# The effective hole mass of crystals that contain gallium: a targeted screening

The effective hole mass of 9 crystals that contain gallium is to be calculated with WC in GPAW, one candidate at a time, until one meets 0.141 mₑ within 0.006 mₑ. The calculations start from structures that had already been relaxed with PBEsol.

Values of the minimum direct gap from earlier calculations are available for all candidates and appear in the table that follows.

| candidate | minimum direct gap (eV) |
|---|---|
| Ga5AsP4 (I-4) | 1.55 |
| AlGa3P4 (P3m1) | 1.49 |
| AlGaO3 (R3m) | 2.93 |
| Al2GaAs3 (P3m1) | 1.06 |
| Al2GaIn2P5 (Cm) | 1.61 |
| Ga2InAs2P (I-4m2) | 0.36 |
| GaInN2 (P3m1) | 0.31 |
| GaIn2P3 (I-4m2) | 0.78 |
| Al2Ga3AsP4 (Cm) | 1.76 |

Earlier results for crystals that contain gallium show that those with a larger minimum direct gap mostly have a larger effective hole mass, and this guided the choice of candidates.

The search starts with AlGa3P4, for which the effective hole mass is 0.284 mₑ. Since the result lies above the target, we turn to a crystal with a smaller minimum direct gap, namely Al2GaAs3 (1.06 eV), which yields 0.164 mₑ. A straight line through the last two results puts the target at a minimum direct gap of about 0.98 eV. Of the remaining candidates, GaIn2P3 comes closest (0.78 eV), and it gives 0.143 mₑ. This crystal therefore meets the target of 0.141 mₑ, which completes the search after three runs.